Target: an electron affinity of 4.951 eV, within 0.100 eV. Candidates: 12 single layers. Method: PBEsol in VASP 6.6.1, one candidate per run.

For each candidate, the band gap from earlier calculations is as follows:

| candidate | band gap (eV) |
|---|---|
| HgCl2 | 2.520 |
| ZnHgCl4 | 2.593 |
| Ge2IBr3 | 1.997 |
| TiS3 | 0.215 |
| HfSn3Se6S2 | 0.242 |
| CdAsO3 | 1.052 |
| Mg3Br5Cl | 4.897 |
| In4Se5S | 0.401 |
| KF | 5.227 |
| Bi3SbTeSe5 | 0.690 |
| GeBr2 | 2.220 |
| CdGeBr2Cl4 | 2.234 |

In earlier results for single layers, those with a larger band gap mostly have a smaller electron affinity. The choice of candidate follows this trend. The first candidate is In4Se5S, with an electron affinity of 5.763 eV. Too high, so the search moves to a larger band gap and takes CdAsO3 (1.052 eV), which yields 6.251 eV. Contrary to the rule, the result for CdAsO3 is further from the target. Other factors besides the band gap play a part, and the search proceeds. A larger band gap should lower the result, so HgCl2 (2.520 eV) follows and gives 4.993 eV. This crystal is the one sought, and the search ends.